This search looks for the strain along [100] under uniaxial stress that brings the mean nearest-neighbour distance of SnPb2SeS2 (Imm2) to 2.9257 Å. A deviation of up to 0.0010 Å is accepted. All runs use PBEsol in GPAW 26.7.0. Only the settings -2, -1, 0, +1 and +2 % were available for the runs.

Run one is at -1 %, with a result of 2.9072 Å. The value obtained so far is too low. Since stretching a crystal usually moves its atoms apart, the search moves to 0 %. This run gives 2.9136 Å. The last two runs suggest, on a straight line, a setting of about +1.9 %. The closest available choice is +2 %, which gives 2.9251 Å. The result falls within the tolerance. In total, the search took three runs.